## Matching a set electron affinity within a group of films that contain tin

An electron affinity of 5.06 eV, within 0.07 eV, is sought among 9 films that contain tin. Candidates are calculated one after another with RPBE in GPAW. All structures were first relaxed with PBEsol. The values were then calculated on these structures. Earlier calculations provide the band gap of all candidates. They are collected in the table below.

| candidate | crystal structure | film | band gap (eV) |
|---|---|---|---|
| SnGeSiC(11-20) | P3m1 | 3.7 Å | 0.79 |
| Si2Sn(100) | I4_1/amd | 4.1 Å, H-capped | 1.41 |
| Si3Sn(010) | Fmm2 | 14.4 Å, H-capped | 0.66 |
| Sn2PbTe2Se(11-20) | P3m1 | 6.6 Å | 0.37 |
| GeSnO4(100) | P-42_1m | 4.6 Å | 2.65 |
| Sn2SeS(100) | Pmn2_1 | 8.2 Å | 1.03 |
| SnSiO4(100) | I-4 | 10.5 Å | 2.71 |
| Si2GeSn(11-20) | P3m1 | 8.1 Å, H-capped | 1.43 |
| SnO2(0001) | P3_121 | 10.4 Å | 1.86 |

Earlier results for films that contain tin suggest a rule. A larger band gap mostly comes with a larger electron affinity. Candidates were chosen with this in mind. The search starts with SnGeSiC(11-20). The result is 3.90 eV. The result is too low. The next crystal, SnO2(0001), has a larger band gap of 1.86 eV. It yields 5.11 eV. This is the crystal that was looked for. No further crystals were checked.